Identifying, among crystals of space group C2/m, a crystal of given formation energy

Which of 11 crystals of space group C2/m has a formation energy of -0.4413 eV/atom, within 0.1000 eV/atom, is determined by calculating the formation energy of one candidate at a time with PBEsol in SIESTA. Values of volume per atom for the candidates, as obtained in earlier calculations, are collected below.

| candidate | volume per atom (Å³) |
|---|---|
| V3WO8 | 10.183 |
| ScAlO3 | 10.351 |
| BaSrO4 | 18.950 |
| TiNb4N5 | 10.351 |
| ZrHf5C6 | 12.357 |
| TaAlN2O | 11.708 |
| ZrHf2VO8 | 10.281 |
| TaNbV2Se8 | 20.394 |
| Si3SnO8 | 8.985 |
| Ge3SnSe4 | 23.366 |
| Ti4CN3 | 9.517 |

For crystals of space group C2/m, earlier results indicate that the formation energy is mostly higher where the volume per atom is larger. This trend is used to select the next candidate.

Starting with Ge3SnSe4, the calculated formation energy is -0.3371 eV/atom.

This is above the target, so a crystal with a smaller volume per atom is taken next: BaSrO4, with a volume per atom of 18.950 Å³. It gives -2.0597 eV/atom.

With the value too low, the next choice is TaNbV2Se8, whose volume per atom of 20.394 Å³ is larger. The calculation gives -0.6203 eV/atom.

With a target of -0.4413 eV/atom, the search yields no match after three runs. The results and the guiding rule indicate a volume per atom between 20.394 Å³ and 23.366 Å³ for the wanted crystal, but the untried candidates all lie outside this interval. The result nearest to it was that of Ge3SnSe4, -0.3371 eV/atom.